**Finding the share of Ba replaced by Sr at which BaTiO3 (cubic perovskite) reached the lattice parameter a we wanted**

We wanted to find the share of Ba replaced by Sr at which BaTiO3 (cubic perovskite) had a lattice parameter a of 3.968 Å, give or take 0.004 Å. For that we ran r2SCAN in VASP. Only the settings 0, 33.3, 66.7 and 100 % are admissible for the calculations.

To begin with we ran at 100 %, and the result was 3.913 Å. That first run, at the outermost setting, gave a value that was too low. Nothing lay past it, so we went the other way to 33.3 %, and the result was 3.970 Å. So we had hit the target within the tolerance and stopped. Interpolating between the runs, we found that exactly 3.968 Å would have been reached at about 35.6 %.